## Transverse strain of ScTaSi2O8 (I-4m2) as a function of strain along [001] under uniaxial stress

At which strain along [001] under uniaxial stress does the transverse strain of ScTaSi2O8 (I-4m2) reach 0.28 %, within 0.06 %? Calculations with PBE in GPAW answer this. We can run at -2, -1, +1 and +2 %. No other settings are possible.

The search begins with a run at +1 %, which gives -0.33 %. The current value is too low. The next setting follows from physics, because a crystal that is stretched in one direction usually shrinks across it. We choose -2 %. It yields 0.62 %.

By a linear estimate, the target lies at about -0.9 %. The next run is at -1 %, the nearest available setting. It yields 0.30 %. This is within the tolerance of the target, 0.28 %. The search ends here, after three runs.